**Determination of the biaxial strain in the (001) plane at which Y3GeN3O2 (Fmm2) attains a specified volume per atom**

For Y3GeN3O2 (Fmm2), the biaxial strain in the (001) plane is to be found at which the volume per atom equals 12.35 Å³ within 0.02 Å³. Runs are made with PBEsol in VASP 6.6.1. Runs are limited to the following settings: -0.75, 0, +0.75 and +1.5 %.

The initial run is carried out at +1.5 % and gives 12.60 Å³. The current value being too high, the next setting is taken on the side indicated by the fact that stretching a crystal usually gives it more volume. At 0 %, 12.35 Å³ is found. The result agrees with the target, 12.35 Å³, to within the tolerance. The search is therefore stopped.